## Finding a crystal with a given gap between filled and empty levels among point defects in crystals that contain tin

I search 14 point defects in crystals that contain tin for a gap between filled and empty levels of 0.39 eV, within 0.06 eV, calculating each candidate in turn with HSE06 in the unnamed plane-wave code.

For each candidate, the distance to the site's neighbours from earlier calculations is:

```
candidate    crystal structure                      defect  mean distance to neighbours (Å)
Ga4SnSb2Te               I-42m  As-doped, cell of 32 atoms                            2.509
Si6Ge3Sn                  Imm2  As-doped, cell of 30 atoms                            2.457
ZnAg2SnS4                I-42m   V-doped, cell of 32 atoms                            2.233
Ca2Sn3O8                  C2/m  Ga-doped, cell of 26 atoms                            1.993
SiSn6O8                  F-43m  Ga-doped, cell of 30 atoms                            1.872
Cd2Sn2Sb3P                  C2                    12.5% Bi                            2.977
SrSnO3                    Imma   V-doped, cell of 30 atoms                            1.951
CdSnO3                    Pnma                    8.33% Se                            2.519
Nb2FePtSn2               I-42d   P-doped, cell of 24 atoms                            2.754
ZnSnAs2                  I-42d  Pb-doped, cell of 32 atoms                            2.691
Cu2ZnSnS4                I-42m  Ti-doped, cell of 40 atoms                            2.288
ZnCuAgSnTe4                I-4  Ti-doped, cell of 32 atoms                            2.630
CdSiSnO5                  C2/c  Al-doped, cell of 32 atoms                            1.752
ZnCuAgSnSe4                I-4  Ge-doped, cell of 32 atoms                            2.406
```

The choice follows what earlier results show for point defects in crystals that contain tin, namely that the gap between filled and empty levels tends to fall as the distance to the site's neighbours rises.

First I calculate Al-doped CdSiSnO5 and get 1.27 eV. The result is above the target. Next is Ga-doped Ca2Sn3O8, with a larger distance to the site's neighbours of 1.993 Å, which gives 0.42 eV. This crystal meets the target, and I end the search.